The aim is to find the pressure at which the lattice parameter b of InAsO4 (Cmmm) reaches 6.9274 Å, to within 0.0100 Å. Calculations with PET-OMat-S in UPET are used for this. Runs can be performed only at 0, 2.5, 5 and 10 GPa.

Starting at 10 GPa gives 6.7517 Å. So far the value is too low. It is known that pressure usually shortens the lattice parameters. Accordingly, 2.5 GPa is tried next and gives 6.8930 Å. A straight line through the last two runs reaches the target at about 0.7 GPa. The nearest available setting is 0 GPa, which gives 6.9512 Å. No available setting gives 6.9274 Å within the tolerance. The neighbouring settings 0 GPa and 2.5 GPa bracket it, and 0 GPa is the closer, with 6.9512 Å. On a straight line between them, the target is reached at about 1.0 GPa.